The question is which pressure brings the band gap of Cu2O (Pn-3m) to 0.754 eV, within 0.010 eV. Runs with MS2 in GPAW 26.7.0 are used to find it. Structural relaxation preceded these calculations and was done with PBEsol. The search is restricted to 0, 3, 6 and 9 GPa, since runs are possible at these settings alone.

Starting at 6 GPa, the calculation returns 0.826 eV. The result lies above the target. To find the direction, a second run follows at 9 GPa, giving 0.855 eV. Following a straight line through the two latest results, the target should lie near −1.4 GPa. The run is made at 0 GPa and yields 0.721 eV. A straight line through the last two runs reaches the target at about 2.2 GPa. The nearest available setting is 3 GPa, which gives 0.775 eV. No available setting gives a result within the tolerance. The target of 0.754 eV is bracketed by the neighbouring settings 0 GPa and 3 GPa. Of these, 3 GPa comes closest, with 0.775 eV. A straight line through the two results meets the target at roughly 1.8 GPa.